## Screening crystals that contain fluorine for volume per atom

This entry seeks, among 10 crystals that contain fluorine, one with a volume per atom of 13.0 Å³, within 0.2 Å³. The volume per atom is calculated for one candidate at a time with PBE+D4 in VASP 6.6.1.

Known values of mean atomic mass for all candidates are listed below.

```
candidate                  mean atomic mass (u)
NaF (rock salt)                           20.99
PbF2 (fluorite)                           81.73
RbCdF3 (cubic perovskite)                 50.97
CdF2 (fluorite)                           50.14
KMgF3 (cubic perovskite)                  24.08
GaF (CsCl type)                           44.36
ScF3 (ReO3 type)                          25.49
BaF2 (fluorite)                           58.44
CaF2 (fluorite)                           26.02
WF (R3m)                                 101.42
```

Earlier results for crystals that contain fluorine show that those with a higher mean atomic mass mostly have a larger volume per atom. This guides the choice among the candidates.

1. Starting with CdF2 gives 13.5 Å³.
2. With the result too high, GaF is chosen for its lower mean atomic mass of 44.36 u. It returns 15.2 Å³.
3. Contrary to the rule of thumb, GaF lands further from the target. Other factors besides mean atomic mass play a part. Since the result exceeds the target, NaF follows, its mean atomic mass being lower at 20.99 u. The result is 12.7 Å³.
4. From a linear estimate the target lies near a mean atomic mass of 23.79 u. Among the candidates left, KMgF3 at 24.08 u is closest. It returns 13.0 Å³.

That value meets the target of 13.0 Å³, so this crystal is the one looked for.